### Search among crystals that contain tin for a target volume per atom

Which of 13 crystals that contain tin has a volume per atom of 14.93 Å³, within 0.50 Å³? We calculate the volume per atom for one candidate at a time, with PBEsol in GPAW. For guidance, the table gives the mean atomic mass of every candidate, already known.

```
candidate             mean atomic mass (u)
Si5Ge5SnC (Cm)                       52.86
In2Ag7Au5Sn2 (I-42m)                137.94
KYSn2O6 (I-42m)                      46.14
ZrSnTe4 (I-4)                       120.06
CdCu2SnO4 (C2/m)                     52.78
MnAlSn (P4/nmm)                      66.88
Sn4SeS3 (Pmmm)                       81.25
BaSnP2O8 (P-3m1)                     37.16
Ta4PtSnC4 (P3m1)                    108.56
GeSn (Amm2)                          95.67
ZrHf2SnSe8 (I-42m)                   99.89
V2GeSn (P3m1)                        73.31
GeSnO4 (I-4m2)                       42.56
```

The choice is guided by earlier results for crystals that contain tin: there, a higher mean atomic mass mostly means a larger volume per atom.

1. We start with GeSn. Its volume per atom comes out as 22.60 Å³.
2. Above target. The next candidate, Si5Ge5SnC, has a lower mean atomic mass of 52.86 u and gives 20.27 Å³.
3. Since the value is too high, we pick BaSnP2O8, whose mean atomic mass is lower at 37.16 u. The result is 14.76 Å³.

With the target, 14.93 Å³, met, this is the crystal sought. The search ends after three runs.